**Target effective hole mass of Mg2GeSnN4 (Pc): scan over biaxial strain in the (100) plane**

The task was to find the biaxial strain in the (100) plane at which the effective hole mass of Mg2GeSnN4 (Pc) reached 0.485 mₑ, within 0.005 mₑ. This was answered with calculations using PBE in VASP 6.6.1. Runs could be carried out only at -0.75, 0, +0.75 and +1.5 %.

The first run, at +0.75 %, gave 0.520 mₑ. The value was above the target. Since a single run gave no direction, we tried +1.5 % next, which gave 0.486 mₑ. This was within the tolerance, and the search ended there.